Finding the share of Si replaced by Ge that gives Si (I4/mmm) a chosen longitudinal speed of sound

Which share of Si replaced by Ge gives Si (I4/mmm) a longitudinal speed of sound of 6.639 km/s, within 0.200 km/s? Runs with r2SCAN in VASP settle it. Calculations can be done at 0, 37.5, 62.5, 87.5 and 100 % and at no other setting.

Starting at 100 % gives 4.902 km/s. Starting at the extreme setting left a value that is too low. Every remaining setting lies on one side. The next run uses 62.5 % and gives 5.816 km/s. A straight line through the last two runs reaches the target at about 29 %. The nearest available setting is 37.5 %, which gives 6.588 km/s. This is within the tolerance of the target, so the search ends.